**Finding a target longitudinal speed of sound in crystals of space group P3m1**

Among 10 crystals of space group P3m1, we look for a longitudinal speed of sound of 6.289 km/s within 0.100 km/s. Candidates are run one after another, with PET-OMAD-S in UPET 0.3.1.

Here is the mean nearest-neighbour distance of each candidate, taken from earlier calculations.

| candidate | mean nearest-neighbour distance (Å) |
|---|---|
| In4B2Sb3P3 | 2.384 |
| In6Sb2AsP3 | 2.607 |
| AlIn4BAs6 | 2.467 |
| Zn2CdTe3 | 2.659 |
| Cd4TeSe2S | 2.616 |
| NbSiC2 | 1.964 |
| Ti2NbW3N6 | 2.154 |
| Al2InBiAs2 | 2.559 |
| TaWN | 2.130 |
| ZrHf2MoN4 | 2.235 |

We use a trend from earlier results for crystals of space group P3m1: where the mean nearest-neighbour distance is larger, the longitudinal speed of sound is mostly lower. First candidate: Zn2CdTe3, with 3.509 km/s. This is too low, so we pick a crystal with a smaller mean nearest-neighbour distance: ZrHf2MoN4, at 2.235 Å. It gives 6.246 km/s. This crystal fits, and the search is done after two runs.